# Finding the biaxial strain in the (0001) plane at which Ga3InSe3S (P3m1) reaches a given minimum direct gap

We want to find the biaxial strain in the (0001) plane that brings the minimum direct gap of Ga3InSe3S (P3m1) to 0.321 eV, with a tolerance of 0.030 eV, using LDA calculations in SIESTA 5.4.2. In this exercise the calculations can be carried out only at the settings -1.6, -0.8, 0, +0.8 and +1.6 %, so the answer must be chosen from among these values.

Starting at 0 %, we find 0.628 eV.

This is too high, and a single run does not tell us which way to go, so we make a second run at +0.8 %. It gives 0.470 eV.

Drawing a straight line through the last two results, we expect the target near +1.55 %. We therefore run at +1.6 %, the closest setting available, and obtain 0.335 eV.

The result is within the tolerance of the target, so we stop here, having made three runs.